Selecting films with (001) faces by their ionisation energy: a worked example

This search goes through 10 films with (001) faces to find one with an ionisation energy of 5.171 eV, within 0.100 eV. Candidates are calculated one by one with r2SCAN, using the unnamed plane-wave code.

From earlier calculations, the band gap of every candidate is already known:

\begin{tabular}{lrrr}
\hline
candidate & crystal structure & film & band gap (eV) \\
\hline
PbSeO3(001) & P2\_1/m & 12.8 Å & 3.86 \\
WPbO4(001) & I4\_1/a & 6.0 Å & 4.01 \\
Rb3B3H8F4(001) & – & 10 Å, F at the surface & 5.97 \\
ZnSnO3(001) & C2/m & 11.8 Å & 2.23 \\
Li2HIO(001) & Pnma & 6.5 Å & 4.52 \\
Si(001) & diamond & 12.2 Å, H-capped & 1.32 \\
InCl(001) & Cmcm & 6.8 Å & 2.31 \\
AgCl(001) & rock salt & 16.6 Å & 1.57 \\
FeAsSe(001) & P2\_1/c & 10.8 Å & 0.16 \\
PbS(001) & rock salt & 8.9 Å & 1.29 \\
\hline
\end{tabular}

The choice is guided by earlier results for films with (001) faces. In these, the crystals with a larger band gap mostly also have a higher ionisation energy.

1. First, PbSeO3(001) is calculated. The result is an ionisation energy of 5.947 eV.
2. To lower the result, we choose a smaller band gap. The candidate InCl(001) (2.31 eV) gives 5.393 eV.
3. Linear estimate from the last two results: band gap about 1.69 eV. The nearest remaining candidate, AgCl(001) at 1.57 eV, gives 5.721 eV.
4. AgCl(001) gives a result further from the target, although the rule of thumb suggested otherwise. Other factors besides the band gap play a role. The search continues. To lower the result, we choose a smaller band gap. The candidate FeAsSe(001) (0.16 eV) gives 5.142 eV.

This matches the target of 5.171 eV within the tolerance, so this crystal is the one we are looking for.